The question here is simple: which strain along [001] under uniaxial stress gives LuYSi2O7 (C2) a volume per atom of 12.785 Å³, to within 0.007 Å³? We answer it step by step with PBEsol calculations in VASP. You cannot pick any setting you like, though. A run can be carried out at -1.6, -0.8, 0, +0.8 and +1.6 % only.

Starting at −1.6 %, we obtain 12.686 Å³. At the moment the value is too low. It helps to recall that stretching a crystal usually gives it more volume. Following this, we choose 0 %, and the result is 12.750 Å³. Using a linear estimate based on the last two runs, the target should lie at about +0.88 %. We try +0.8 %, the nearest available setting, which gives 12.783 Å³. That is close enough to the target of 12.785 Å³, and we can stop.

The table below lists every run described above, in the order in which they were carried out.

```
strain (%),volume per atom (Å³)
-1.6,12.686
0,12.750
0.8,12.783
```